## Determination of the biaxial strain in the (0001) plane at which WMoSe4 (P-6m2) attains a prescribed minimum direct gap

The aim is to find the biaxial strain in the (0001) plane that brings the minimum direct gap of WMoSe4 (P-6m2) to 1.18 eV, within 0.01 eV. This is done by a sequence of calculations with PBE+D3(BJ) in GPAW. The settings open to calculation are restricted to 0, +0.75, +1.5 and +2.25 %.

The first run, at 0 %, gives 1.32 eV. A value that is too high was obtained in the first run, which used the end point of the range of settings. The remaining settings all lie on one side of it, and +0.75 % is taken next. It gives 1.25 eV. A straight line through the last two runs reaches the target at about +1.50 %. The nearest available setting is +1.5 %, which gives 1.18 eV. Since this falls within the tolerance, the search is complete, three runs having been made.